## Dependence of the band gap of ZnSe (zinc blende) on pressure

Target: band gap of ZnSe (zinc blende) equal to 2.58 eV ± 0.01 eV, varying the pressure. Method: G0W0@PBE, run in VASP 6.6.1. The geometries were taken from a prior relaxation with PBEsol. Calculations are available only at the following settings: 0, 1, 2 and 3 GPa.

A first calculation at 0 GPa returns 2.39 eV. With 2 GPa, the next run gives 2.53 eV. This setting was chosen because the first run, made at the outermost available setting, gave a value below the target, which leaves settings on one side only. A straight line through the last two runs reaches the target at about 2.7 GPa. The nearest available setting is 3 GPa, which gives 2.60 eV. Settings 2 GPa and 3 GPa are adjacent, and the target 2.58 eV falls between their results. Neither lies within the tolerance. Closest setting: 3 GPa, with 2.60 eV. Estimated setting for the target, by linear interpolation: about 2.7 GPa.